**A target effective electron mass among crystals of two elements**

We calculate the effective electron mass of 8 crystals of two elements one by one with PBE+U in SIESTA until one reaches 0.757 mₑ within 0.020 mₑ. A relaxation with PBE provides the crystal structures used here.

For each candidate, the band gap is already known from earlier calculations:

| candidate | structure | band gap (eV) |
|---|---|---|
| SnO2 | C222_1 | 2.188 |
| GeO2 | C222_1 | 3.301 |
| ZrO2 | P4_2/nmc | 3.952 |
| HfO2 | P4_2/nmc | 4.646 |
| TiO2 | C222_1 | 3.651 |
| SiO2 | C222_1 | 6.378 |
| TiO2 | P4_2/nmc | 2.825 |
| SnO2 | P4_2/nmc | 0.661 |

Earlier results for crystals of two elements show that those with a larger band gap mostly have a larger effective electron mass. This guides the choice of candidates. We begin with TiO2 (C222_1), which gives 1.171 mₑ. We continue with TiO2 (P4_2/nmc), whose band gap is smaller at 2.825 eV, because the last result is too high. This yields 0.867 mₑ. Drawing a straight line through the two latest results, we expect the target at a band gap of about 2.526 eV. We take SnO2 (C222_1), at 2.188 eV the closest left, and obtain 0.760 mₑ. The value lies within the tolerance, so this is the crystal in question and no further candidates need checking.